# Finding the pressure that gives GaAs (wurtzite) the wanted lattice parameter c

I want to know at what pressure the lattice parameter c of GaAs (wurtzite) comes to 6.634 Å, within 0.003 Å, and I determine this from PBE calculations run in GPAW. The settings open to me are 0, 0.5, 1 and 2 GPa. Nothing in between can be run.

At 0 GPa the result is 6.698 Å. Status: the value is too high. From physics, pressure usually shortens the lattice parameters. I therefore ran 0.5 GPa next, which returned 6.681 Å.

From the last two runs, a linear estimate points to about 1.88 GPa, so I chose 2 GPa as the nearest available setting. It gives 6.633 Å. This value is acceptable, and I stopped the search.